Exercise: at which strain along [1-100] under uniaxial stress does the minimum direct gap of Mg3H4O5 (P-3m1) reach 6.66 eV, within 0.01 eV? We answer this with calculations using PBE0@PBE in GPAW 26.7.0. All structures were first relaxed. This was done with r2SCAN+D3(BJ). The allowed settings are -2, -1, 0, +1 and +2 %. We cannot run a calculation at any other setting.

At 0 %, the first calculation gives 6.79 eV.

We are too high, but one run cannot show the way. The next run is at +2 %. It gives 6.67 eV. The target of 6.66 eV is reached within the tolerance. The search ends after two runs.